**MgSiO3 (Cmcm): finding the pressure that gives a target band gap**

To find the pressure at which MgSiO3 (Cmcm) has a band gap of 5.11 eV, within 0.01 eV, a series of PBEsol calculations was run in GPAW. Runs can be performed at 0, 1.5, 3 and 4.5 GPa, and at no settings in between.

A first calculation at 0 GPa returns 4.86 eV. The opening run sat at one end of the available settings, and the value it produced was too low. The remaining candidates all lie on one side, so 3 GPa comes next. Its result is 5.03 eV. A linear estimate from the last two results places the target near 4.4 GPa, so the next run is at 4.5 GPa, the closest available setting. It yields 5.11 eV. That value is close enough to the target of 5.11 eV, and no further runs are needed.